At which biaxial strain in the (001) plane does the density of TiWSi2 (Pmm2) reach 8.29 g/cm³, within 0.01 g/cm³? We answer this with PET-MAD-S 1.6 calculations in UPET 0.3.1. We can only run the calculation at the following settings: -1, 0, +1 and +2 %.

At 0 %, the starting point, the result is 8.25 g/cm³. The current value is too low, and since stretching a crystal usually lowers its density, we choose -1 % for the next run. It yields 8.29 g/cm³. This is close enough to 8.29 g/cm³, so the search is complete after two runs.